Searching among crystals of two elements for a target Debye temperature

Which of 14 crystals of two elements has a Debye temperature of 300.8 K, within 6.0 K? To answer this, candidates are calculated one after another with LDA in GPAW. The candidates and their known mean atomic masses are listed in the table.

```
candidate    structure  mean atomic mass (u)
SiGe          wurtzite                  50.4
Si3Sn             R-3m                  50.7
Li5Mg3            Cmmm                  13.5
GaAs          wurtzite                  72.3
NbMo         CsCl type                  94.4
InN        zinc blende                  64.4
AlSb       zinc blende                  74.4
TaMo         CsCl type                 138.4
GeTe         rock salt                 100.1
SiGe3            P-4m2                  61.5
ScZn         CsCl type                  55.2
HfCo         CsCl type                 118.7
InNi         CsCl type                  86.8
LaZn         CsCl type                 102.1
```

The choice was guided by earlier results for crystals of two elements, among which those with a higher mean atomic mass mostly have a lower Debye temperature.

The first calculation, for SiGe, gives 457.1 K. Too high, so a crystal with a higher mean atomic mass is tried: HfCo, at 118.7 u, which gives 266.9 K. A straight line through the last two results suggests a mean atomic mass near 106.5 u. Of those remaining, LaZn (102.1 u) is closest, and it gives 225.3 K. The result for LaZn moved away from the target, against the rule of thumb, so the mean atomic mass is not all that counts. The search continues. Since the value is too low, the next candidate is SiGe3, with a lower mean atomic mass of 61.5 u. Its result is 402.9 K. A linear estimate from the last two results points to a mean atomic mass of about 84.8 u. The closest remaining candidate is InNi, with 86.8 u, which gives 301.1 K. This crystal is therefore the one the search was looking for.